## Tuning the maximum zone-centre phonon frequency without LO shift of ScCl3 (R-3) by biaxial strain in the (0001) plane

We look for the biaxial strain in the (0001) plane that brings the maximum zone-centre phonon frequency without LO shift of ScCl3 (R-3) to 349.63 cm⁻¹, to within 1.00 cm⁻¹, calculating with r2SCAN+rVV10 in the unnamed code. Only the settings 0, +1.5, +3 and +4.5 % were available for the calculations.

The first run, at 0 %, gives 358.36 cm⁻¹.

Our first run used the outermost setting there is, and the value it gave is too high. That leaves just one side to explore, so we move on to +1.5 %, which yields 349.76 cm⁻¹. Since the result now agrees with the target within the tolerance, no further runs are needed.